For ScAlN2 (P4/nmm), the biaxial strain in the (001) plane was sought at which the mean nearest-neighbour distance equals 2.030 Å to within 0.002 Å, using VASP 6.6.1 with RPBE. Of all conceivable settings, runs are possible only at 0, +0.8, +1.6 and +2.4 %.

The first run, at +1.6 %, gave 2.008 Å. The value falls short of the target, and with a single point the direction of change is unknown. A second calculation at 0 % gave 2.029 Å. With this result inside the tolerance, the search was concluded after two runs.